**Search over biaxial strain in the (010) plane for a target strain normal to the plane in NbWMo2Se8 (Pmm2)**

At which biaxial strain in the (010) plane does the strain normal to the plane of NbWMo2Se8 (Pmm2) come to 0.358 %, within 0.080 %? We answer this with rVV10 runs in the unnamed code. We can run the calculations only at -1.5, -0.75, +0.75 and +1.5 %.

First run at +0.75 %: -0.419 %.

The value so far is too low. Since a crystal that is stretched in a plane usually gets thinner across it, the next run moves to -1.5 %, which gives 0.775 %.

We fit a straight line to the last two runs, which hits the target near -0.71 %. The run at -0.75 %, closest to that, gives 0.326 %.

The value is close enough to 0.358 %, so the search closes after three runs.